**Selecting from crystals of space group I-4 by mean nearest-neighbour distance**

We have 10 crystals of space group I-4 and want one with a mean nearest-neighbour distance of 1.834 Å, give or take 0.030 Å. The mean nearest-neighbour distance is calculated with PET-OMAD-S+D3(BJ), using UPET, for one crystal at a time. We do know one thing in advance: the mean atomic mass of each candidate, listed below.

```json
[
  {"candidate": "ZnGa2Se4", "mean atomic mass (u)": 74},
  {"candidate": "GaAg2BSe4", "mean atomic mass (u)": 77},
  {"candidate": "TaVAl2O8", "mean atomic mass (u)": 34},
  {"candidate": "AlAgSi2N4", "mean atomic mass (u)": 31},
  {"candidate": "BaCaHfTiO6", "mean atomic mass (u)": 50},
  {"candidate": "ZnAl2Se4", "mean atomic mass (u)": 62},
  {"candidate": "CaMgAlAgS4", "mean atomic mass (u)": 41},
  {"candidate": "ZnIn2Se4", "mean atomic mass (u)": 87},
  {"candidate": "ZnGa2Te4", "mean atomic mass (u)": 102},
  {"candidate": "LiAlSi2N4", "mean atomic mass (u)": 18}
]
```

We can use what is known about crystals of space group I-4. In earlier results, those with a higher mean atomic mass mostly had a larger mean nearest-neighbour distance, and we choose the next candidate accordingly. The first candidate is BaCaHfTiO6, and its mean nearest-neighbour distance comes out as 2.089 Å. To bring the result down, we pick a crystal with a lower mean atomic mass, namely AlAgSi2N4 at 31 u. The calculation gives 1.826 Å. This result agrees with 1.834 Å within the tolerance, and the search ends with this crystal after two runs.